## Selecting from crystals that contain scandium by maximum zone-centre phonon frequency without LO shift

One candidate at a time, the maximum zone-centre phonon frequency without LO shift is calculated with PET-MAD-S 1.6 in UPET 0.3.1 until one of 13 crystals that contain scandium gives 767.98 cm⁻¹ within 30.00 cm⁻¹.

Known volume per atom per candidate, taken from previous calculations:

```json
[
  {"candidate": "ScZn2CuS4 (I-42m)", "volume per atom (Å³)": 20.2},
  {"candidate": "Na2ScAuF6 (Fm-3m)", "volume per atom (Å³)": 17.0},
  {"candidate": "MgSc (CsCl type)", "volume per atom (Å³)": 23.4},
  {"candidate": "ScIn2BN4 (Pm)", "volume per atom (Å³)": 12.7},
  {"candidate": "ScTi2N3 (Immm)", "volume per atom (Å³)": 10.1},
  {"candidate": "YSc2InN4 (I-4m2)", "volume per atom (Å³)": 12.6},
  {"candidate": "YSc4GaN6 (Cmmm)", "volume per atom (Å³)": 11.7},
  {"candidate": "Y2ScAlN4 (R3m)", "volume per atom (Å³)": 12.2},
  {"candidate": "ScBP2 (C2/m)", "volume per atom (Å³)": 14.8},
  {"candidate": "Sc3AlInN5 (I4mm)", "volume per atom (Å³)": 11.1},
  {"candidate": "Sc4AlBN6 (P3m1)", "volume per atom (Å³)": 12.5},
  {"candidate": "YScInN3 (I4mm)", "volume per atom (Å³)": 13.0},
  {"candidate": "Sc2Al3BN6 (Cm)", "volume per atom (Å³)": 10.8}
]
```

Among crystals that contain scandium, those with a larger volume per atom have mostly had a lower maximum zone-centre phonon frequency without LO shift in earlier results. The choice follows this trend.

First candidate: Sc4AlBN6, with a maximum zone-centre phonon frequency without LO shift of 1209.07 cm⁻¹.

A larger volume per atom should lower the result. Candidate ScZn2CuS4 (20.2 Å³) gives 362.52 cm⁻¹.

A linear estimate through the last two points gives a volume per atom of about 16.5 Å³. Candidate Na2ScAuF6 (17.0 Å³) is nearest and gives 567.66 cm⁻¹.

A smaller volume per atom should raise the result. Candidate ScBP2 (14.8 Å³) gives 772.67 cm⁻¹.

This crystal meets the target within tolerance, found after four runs. End of search.